PBEsol+SOC calculations in FLEUR, done one candidate at a time, are used to find which of 9 crystals of space group P6/mmm has a density of states near the Fermi level within 0.020 states/eV per atom of 0.108 states/eV per atom. The structures were not relaxed with the method used for these calculations. They come from an earlier relaxation with PBEsol. The table gives the known mean atomic mass of every candidate.

| candidate | mean atomic mass (u) |
|---|---|
| LaZn5 | 77.63 |
| LaGa2 | 92.79 |
| ZrB2 | 37.61 |
| LaCu2 | 88.67 |
| YZn5 | 69.30 |
| YSi2 | 48.36 |
| CaZn5 | 61.16 |
| HfB2 | 66.70 |
| LaHg2 | 180.03 |

Earlier results for crystals of space group P6/mmm show that those with a higher mean atomic mass mostly have a higher density of states near the Fermi level, and we use this to guide the choice. The first candidate is YZn5, and its density of states near the Fermi level comes out as 0.318 states/eV per atom. Since the result is above the target, the next candidate should have a lower mean atomic mass. We choose ZrB2 (37.61 u), which gives 0.105 states/eV per atom. This matches the target of 0.108 states/eV per atom within the tolerance, so this crystal is the one we were looking for, found after two runs.